We search 14 films that contain nitrogen for a minimum direct gap of 1.6 eV, within 0.1 eV, calculating one candidate at a time with r2SCAN in the unnamed plane-wave code. The next table collects the mean nearest-neighbour distance for each candidate, as found in earlier calculations.

| candidate | crystal structure | film | mean nearest-neighbour distance (Å) |
|---|---|---|---|
| InBPN(11-20) | P3m1 | 8.4 Å | 1.762 |
| YInB2N4(010) | Cm | 7.2 Å | 1.648 |
| AlBN2(11-20) | P3m1 | 4.3 Å | 1.603 |
| Mg2TaN3(010) | C2/m | 9.2 Å | 2.042 |
| CdCN2(11-20) | R-3m | 15.9 Å | 1.499 |
| YScN2(010) | C2/m | 8.3 Å | 2.185 |
| Y2ScGaN4(11-20) | R3m | 4.9 Å | 2.037 |
| Al2PN(11-20) | P3m1 | 10.5 Å | 1.975 |
| YSc2N3(001) | Cmcm | 9.3 Å | 2.200 |
| InN(10-10) | wurtzite | 6.1 Å | 2.070 |
| Sc3AlN4(010) | C2/m | 4.7 Å | 2.010 |
| CdGeN2(010) | Pna2_1 | 6.9 Å | 1.902 |
| In5AsP3N(010) | Imm2 | 8.2 Å | 2.423 |
| Al2InN3(11-20) | P3m1 | 8.1 Å | 1.885 |

Among films that contain nitrogen, a larger mean nearest-neighbour distance mostly goes with a smaller minimum direct gap, according to earlier results. This guides our next pick.

1. The first candidate is In5AsP3N(010). It gives 0.6 eV.
2. We need a higher value, so we choose Al2PN(11-20), with a smaller mean nearest-neighbour distance of 1.975 Å. Its result is 1.4 eV.
3. Joining the last two results with a straight line, we expect the target near a mean nearest-neighbour distance of 1.863 Å. The nearest candidate left is Al2InN3(11-20), with 1.885 Å. It yields 1.4 eV.
4. Too low. A smaller mean nearest-neighbour distance should help, so we try InBPN(11-20) (1.762 Å) and get 0.7 eV.
5. The value for InBPN(11-20) departs from the target, against expectation. We keep in mind that the mean nearest-neighbour distance is only a guide, and go on. Since the value lies below the target, we move to a smaller mean nearest-neighbour distance and take CdCN2(11-20), at 1.499 Å. It yields 2.5 eV.
6. The last two results, on a straight line, place the target at a mean nearest-neighbour distance near 1.631 Å. YInB2N4(010) lies closest with 1.648 Å and gives 1.5 eV.

The result lies within the tolerance of the target, which makes this the crystal we seek.